Which biaxial strain in the (001) plane brings the density of Si5GeN8 (Pm) to 3.46 g/cm³ within 0.01 g/cm³? PBE runs in VASP decide it. Choice of setting is restricted to -1.5, -0.75, 0, +0.75 and +1.5 %.

Beginning at 0 %: 3.52 g/cm³. Because stretching a crystal usually lowers its density and the current value is too high, +0.75 % is tried next. It gives 3.49 g/cm³.

A straight line through the last two runs reaches the target near +1.50 %. The nearest available setting is +1.5 %, which gives 3.46 g/cm³. The target of 3.46 g/cm³ is met within tolerance, so the search stops here.